### Screening crystals of four elements for a target effective electron mass

Among 13 crystals of four elements, we want one with an effective electron mass of 0.25 mₑ, accepting a deviation of up to 0.01 mₑ. The candidates are run one by one with PBEsol+D3(BJ) in SIESTA 5.4.2.

Previous calculations supply the band gap of each candidate. They are summarised in the following table.

```
candidate   structure  band gap (eV)
Cd3BrCl3F2       Fmm2            2.6
Na4Mg2Se3S       Fmm2            2.5
MgCdS2O8         Amm2            3.9
Mg6Cd2SeS7         Cm            2.4
In4TeSe2S          Pm            0.4
Mg2ZnCdO4        P3m1            0.9
Ca8Bi4SO         Cmmm            0.8
Zn6Cd2SeS7         Cm            1.7
MgCd3Se2S2        R3m            1.0
Al3GaIn2N6         Cm            1.6
Mg3Zn3Te5S       P3m1            1.4
Cd4TeSeS2          Cm            0.6
Mg2HgTe2Se      I-4m2            1.0
```

Within crystals of four elements, earlier results link a larger band gap to a larger effective electron mass in most cases. This relation shapes the choice of candidates.

We started with Al3GaIn2N6, which gives 0.19 mₑ.

This falls short of the target. A candidate with a larger band gap is needed, and Mg6Cd2SeS7, with a band gap of 2.4 eV, gives 0.22 mₑ.

The result is below the target, which points to a crystal with a larger band gap. Next is Na4Mg2Se3S (2.5 eV), giving 0.25 mₑ.

With this value inside the tolerance, the search is complete and this crystal is the answer.